**Solution sheet: share of Se replaced by Te and the volume per atom of CdSe (wurtzite)**

For CdSe (wurtzite), the volume per atom should be 34.24 Å³, within 0.30 Å³. Which share of Se replaced by Te gives this? PBEsol calculations in VASP 6.6.1 are used to find out. Runs are possible only at 0, 25, 50, 75 and 100 %.

The calculation at 0 % comes first. It gives 28.25 Å³. Run one used an end setting and came out too low. That leaves settings on one side only. Next is 50 %, which gives 31.14 Å³. This moved toward the target, but not far enough. The next run is at 100 %. It gives 34.24 Å³. This meets the target. At 100 % the value is 34.24 Å³.